### Density of Cr4AlSnC2 (P-6m2) and the biaxial strain in the (0001) plane required for a given value

Which biaxial strain in the (0001) plane gives Cr4AlSnC2 (P-6m2) a density of 6.85 g/cm³, to a tolerance of 0.02 g/cm³? Runs with PBEsol in VASP settle the question. Results can be obtained at -2.4, -1.2, 0 and +1.2 % and at no other setting.

At +1.2 %, the starting point, the result is 6.65 g/cm³.

It is known that stretching a crystal usually lowers its density. With the current value too low, the appropriate next setting is therefore −1.2 %, giving 6.86 g/cm³.

The result meets the target within the tolerance, and the search stops here, after two runs.